Finding the biaxial strain in the (0001) plane at which BaZrB2O6 (R-3) reaches a chosen mean nearest-neighbour distance

This part asks at which biaxial strain in the (0001) plane the mean nearest-neighbour distance of BaZrB2O6 (R-3) comes to 1.6008 Å, with a tolerance of 0.0010 Å. To answer this, calculations were run with PBEsol in VASP 6.6.1. Only a fixed set of settings is available for the runs, namely -2, -1, 0, +1 and +2 %.

Starting at +1 %, the calculated value is 1.5944 Å.
At this stage the value is too low. Since stretching a crystal usually moves its atoms apart, the search moved to +2 %, and the calculation there gave 1.6005 Å.
This meets the target of 1.6008 Å within the tolerance, and the search ends.